I searched 11 crystals that contain magnesium for a minimum direct gap of 5.20 eV within 0.20 eV. The minimum direct gap of each candidate was computed individually with HSE06@PBE in GPAW. Before these calculations, I relaxed the crystal structures with PBEsol. For all candidates the mean atomic mass is known beforehand, as shown here.

\begin{tabular}{lr}
\hline
candidate & mean atomic mass (u) \\
\hline
Mg2InTlI8 (Cmmm) & 115 \\
KLaMg2O4 (P4/mmm) & 36 \\
MgCd2HgTe4 (Pm) & 120 \\
MgSnN2 (Pna2\_1) & 43 \\
Mg3CdO4 (Cm) & 31 \\
Li2MgGeO4 (C2/m) & 22 \\
MgTa2O6 (P-42\_1m) & 54 \\
MgSiO3 (R32) & 20 \\
MgCd3O4 (Pm) & 53 \\
SrMg2Sb2 (P-3m1) & 76 \\
MgI2 (P6\_3/mmc) & 93 \\
\hline
\end{tabular}

Among crystals that contain magnesium, a higher mean atomic mass has mostly gone with a smaller minimum direct gap in earlier results. This guided the choice of candidates. A first calculation for SrMg2Sb2 gave 2.14 eV. The value was too low. MgSiO3 has a lower mean atomic mass (20 u) and gave 7.29 eV. A straight line through the last two results put the target at a mean atomic mass of about 43 u. Of the remaining candidates, MgSnN2 came nearest (43 u) and gave 2.21 eV. From the last two results, a linear estimate pointed to a mean atomic mass of about 29 u. Among the remaining candidates, Mg3CdO4 was closest, with 31 u, and its result was 2.99 eV. With the result too low, a lower mean atomic mass was called for, and Li2MgGeO4 (22 u) came next, giving 5.28 eV. With this result inside the tolerance, this crystal is the one sought, found after five runs.